At which strain along [001] under uniaxial stress does the mean nearest-neighbour distance of TiNiSi2 (P4/mmm) come to 2.598 Å, to within 0.001 Å? Calculations with PET-MAD-S 1.6 in UPET 0.3.1 are used to find out. Runs are limited to 0, +0.8, +1.6 and +2.4 %.

The first run, at 0 %, gives 2.578 Å. Given that the present value is too low and that stretching a crystal usually moves its atoms apart, the appropriate next setting is +1.6 %. It gives 2.591 Å. A straight line through the last two runs reaches the target at about +2.46 %. The nearest available setting is +2.4 %, which gives 2.598 Å. The deviation from the target is within the tolerance, which ends the search.

The following table lists all runs in chronological order.

| strain (%) | mean nearest-neighbour distance (Å) |
|---|---|
| 0 | 2.578 |
| 1.6 | 2.591 |
| 2.4 | 2.598 |